At which biaxial strain in the (10-10) plane does La5Sn3 (P6_3/mcm) attain a density of 6.400 g/cm³, within a tolerance of 0.010 g/cm³? Calculations with PBEsol in VASP are used to answer this. The set of admissible settings is restricted to 0, +1, +2 and +3 %.

At 0 %, the starting point, the calculation returns 6.649 g/cm³. With the value too high, the relation that stretching a crystal usually lowers its density determines the side on which to continue. The run at +2 % returns 6.486 g/cm³. A linear estimate based on the last two results places the target near +3.1 %. The run is made at the closest available setting, +3 %, and yields 6.405 g/cm³. This result is within the tolerance, and the search ends after three runs.